## Adjustment of thickness of a film with (11-20) faces to reach a specified mean nearest-neighbour distance for CoRh (WC type)

The thickness of a film with (11-20) faces at which the mean nearest-neighbour distance of CoRh (WC type) reaches 2.4916 Å, within 0.0010 Å, is determined from MACE-MPA-0 calculations performed with MACE. No settings other than 5.3, 6.6, 8 and 9.3 Å were available for the calculations.

At 6.6 Å, a value of 2.4696 Å is obtained.

This falls short of the target, and with only one run available the direction of change is unknown. A run at 9.3 Å gives 2.4909 Å.

With this value, the target of 2.4916 Å is reached within the tolerance after two runs, and the search was stopped.